Goal: find the biaxial strain in the (100) plane that brings the density of SiGe3O8 (Cmmm) to 5.743 g/cm³, give or take 0.007 g/cm³. Method: r2SCAN, code: VASP 6.6.1. The setup allows runs at 0, +0.5, +1 and +1.5 % and at nothing in between.

We start at 0 % and get 5.790 g/cm³. The current result is too high. It helps to recall that stretching a crystal usually lowers its density. Following that, we moved to +1 %, with a result of 5.696 g/cm³.

Fitting a straight line to the last two runs gives an estimate of about +0.50 %. We take +0.5 %, as close as we can get, and obtain 5.743 g/cm³. That meets the target of 5.743 g/cm³ within the tolerance, so no further runs are needed.

The runs described above are listed below in the order in which they were made.

```
strain (%)  density (g/cm³)
0                     5.790
1                     5.696
0.5                   5.743
```